Adjusting share of Ti replaced by Hf to reach a target formation energy in Ba2SrTi3O9 (Cmmm)

The question is at which share of Ti replaced by Hf the formation energy of Ba2SrTi3O9 (Cmmm) reaches -3.27 eV/atom, within 0.01 eV/atom. We answer it with PBEsol calculations in VASP. For this question, the choice is limited to 0, 33.3, 66.7 and 100 %, since those are the only settings at which runs are possible.

Starting at 66.7 %, we obtain -3.42 eV/atom.
That is too low, and a single run does not tell us which way to move. A second run at 0 % gives -3.27 eV/atom.
This falls inside the tolerance, so no further runs are needed. In total the search took two runs.